# Finding the biaxial strain in the (0001) plane at which MoS2 (P6_3/mmc) reaches a target volume per atom

The task is to find the biaxial strain in the (0001) plane at which MoS2 (P6_3/mmc) has a volume per atom of 17.182 Å³, to within 0.050 Å³. Each run uses SevenNet-l3i5+D3(BJ) in SevenNet 0.13.0. Runs can only be done at -2, -1, 0, +1 and +2 %. Nothing in between is available.

The search begins at 0 %, with a result of 17.443 Å³.

The value so far is too high. Since stretching a crystal usually gives it more volume, the next run moves to -1 %, which gives 17.186 Å³.

The target of 17.182 Å³ is met within the tolerance, and the search finishes after two runs.